**Adjusting biaxial strain in the (001) plane to reach a set volume per atom for ZrVC2 (P4/mmm)**

For ZrVC2 (P4/mmm), the biaxial strain in the (001) plane that gives a volume per atom of 10.6 Å³, within 0.1 Å³, is sought here with PBEsol in the unnamed plane-wave code. The accessible settings are limited to -1.5, 0, +1.5 and +3 %, and no intermediate values can be run.

A first run at 0 % yields 10.8 Å³.

At this stage the value is too high. Given that stretching a crystal usually gives it more volume, -1.5 % is the setting to try next, and it gives 10.6 Å³.

The search is complete, since this value is within the tolerance.